The question is at which number of layers the electron affinity of InS (R-3m) comes to 5.268 eV, within 0.010 eV. It was answered by calculations with rVV10 using VASP. Results can be obtained at 1, 2, 3 and 4 layers, and at no other settings.

A first run was made at 1 layer and gave 4.977 eV.

Since the first run, at the outermost setting, gave too low a value, only one direction was left open. Accordingly, 3 layers was examined next, and 5.272 eV was obtained.

As this falls within the tolerance, no further settings were examined.